**Finding the biaxial strain in the (100) plane that gives SiO2 (Pccn) a chosen band gap**

At which biaxial strain in the (100) plane does the band gap of SiO2 (Pccn) reach 5.62 eV, to within 0.01 eV? Calculations with PBEsol in Quantum ESPRESSO answer this. The available settings are -0.8, 0, +0.8 and +1.6 %, and no others.

The search begins at 0 %, which gives 5.59 eV.
That is too low, and one run does not show which way to go. A second run at +1.6 % gives 5.47 eV.
Further from the target than before. Reversing direction, the run at -0.8 % gives 5.62 eV.
That meets the target of 5.62 eV within the tolerance, so no further runs are needed.